Dependence of the change in volume per atom of Mn2NiAuSb2 (R3m) on the pressure

The question here is which pressure gives Mn2NiAuSb2 (R3m) a change in volume per atom of -3.34 %, within 0.20 %. It is answered by a series of PBEsol calculations in the unnamed code. Calculations are available only at the settings 2, 4, 6 and 8 GPa.

A first calculation at 6 GPa gives a value of -4.92 %. The first result falls short of the target. To learn which way the value changes, a second run is made at 2 GPa, and it yields -1.80 %.

A straight line fitted to the previous two runs crosses the target at about 4.0 GPa. The next calculation uses the closest available setting, 4 GPa, and yields -3.43 %. This is close enough to the target of -3.34 %, and the search stops.